Adjusting the share of Ge replaced by Si to give AlMoGe (P3_212) a chosen density

The question here is at which share of Ge replaced by Si the density of AlMoGe (P3_212) reaches 5.958 g/cm³, within 0.070 g/cm³. Calculations with PBEsol in VASP 6.6.1 answer it. One thing to be aware of is that the setting cannot be varied freely. Runs are possible at 0, 33.3, 66.7 and 100 % and at no other values.

At 33.3 %, the starting point, the result is 6.875 g/cm³. The value is too high, but a single run cannot show which way the setting should change. A second run at 66.7 % gives 6.414 g/cm³.

Drawing a straight line through the last two results puts the target at roughly 100 %. The closest setting I could use is 100 %, and it gives 5.937 g/cm³. This is close enough to the target of 5.958 g/cm³, and the search ends after three runs.